This section describes a search for the biaxial strain in the (001) plane that brings the strain normal to the plane of Cs2BaSnI6 (P4/m) to 0.420 %, within a tolerance of 0.040 %. All runs used PET-MAD-S 1.6 in UPET 0.3.1. The setting can take only the values -1, -0.5, +0.5 and +1 %, and no other values were available for the calculations.

The search begins at +0.5 %, with a result of −0.192 %. Our value is too low. We know that a crystal that is stretched in a plane usually gets thinner across it, so the next setting to try is −0.5 %, and it yields 0.194 %. The linear estimate based on the last two runs is about −1.09 %. At −1 %, the nearest setting available, the result is 0.395 %. This is within the tolerance of the target, and the search ends here.